The task is to locate the pressure for which the mean nearest-neighbour distance of ZrRu (CsCl type) equals 2.772 Å, with a tolerance of 0.002 Å. All runs use PBEsol in VASP. Runs can be carried out at 0, 3, 6 and 12 GPa, and at no other settings.

The first run, at 0 GPa, gives 2.799 Å. As the result is too high and pressure usually brings the atoms closer together, the search moves to 3 GPa. That run gives 2.786 Å.

Drawing a straight line through the two most recent results puts the target near 6.2 GPa. The closest setting that can be used, 6 GPa, yields 2.773 Å. With this value inside the tolerance, no further runs are needed.

All calculations made in the course of the search appear in the following table, in chronological order.

| pressure (GPa) | mean nearest-neighbour distance (Å) |
|---|---|
| 0 | 2.799 |
| 3 | 2.786 |
| 6 | 2.773 |